Candidates from crystals that contain lutetium with a prescribed effective hole mass

Which of 14 crystals that contain lutetium has an effective hole mass of 2.74 mₑ within 0.10 mₑ? To answer this, candidates were calculated one after another using r2SCAN as implemented in the unnamed plane-wave code. For reference, the values of minimum direct gap obtained in earlier calculations are summarised below for all candidates.

| candidate | structure | minimum direct gap (eV) |
|---|---|---|
| Lu2Si2O7 | C2/m | 5.31 |
| Lu2SnTe | I-42d | 0.60 |
| LaLuO3 | P-6m2 | 2.52 |
| LuTaO4 | P-4m2 | 3.16 |
| LuScV2O8 | I-4m2 | 3.15 |
| NaLuSeS | I4_1md | 2.32 |
| LuNbSiGeO8 | I-4m2 | 3.48 |
| LuGaO3 | C2/m | 3.46 |
| LaLuAl2O6 | P-3m1 | 4.36 |
| Lu2O3 | R-3c | 4.60 |
| Lu2TaN3O | Immm | 0.55 |
| Lu3YNi4Sb4 | P-43m | 0.33 |
| LaLu2BiO6 | P-3m1 | 2.28 |
| LuTaO4 | Cmc2_1 | 4.35 |

For crystals that contain lutetium, earlier calculations indicate that the effective hole mass is mostly larger where the minimum direct gap is larger. This relation informed the order in which candidates were examined. We began with LuGaO3, obtaining an effective hole mass of 1.27 mₑ. The result is under the target, so we moved to Lu2Si2O7, a crystal with a larger minimum direct gap (5.31 eV). Its value is 2.74 mₑ. This crystal meets the requirement, and no further candidates were examined.